**Tuning the in-plane stress of SrSnO3 (Imma) by biaxial strain in the (001) plane**

This memo records a search for the biaxial strain in the (001) plane at which SrSnO3 (Imma) reaches an in-plane stress of 2.16 GPa, give or take 0.40 GPa. All runs use rigid-ion Morse in LAMMPS. The settings open to me are -1.5, -0.75, +0.75 and +1.5 %. Nothing in between can be run.

The first run, at +1.5 %, gives 4.10 GPa.

Status: the value is too high. From physics, more stretching needs more tensile stress. I therefore ran -0.75 % next, which returned -2.23 GPa.

A linear estimate from the last two points puts the target near +0.81 %. I ran the closest setting, +0.75 %, and got 2.10 GPa.

This value is acceptable, and I stopped the search.

The complete run log, in order of execution, is as follows.

| strain (%) | in-plane stress (GPa) |
|---|---|
| 1.5 | 4.10 |
| -0.75 | -2.23 |
| 0.75 | 2.10 |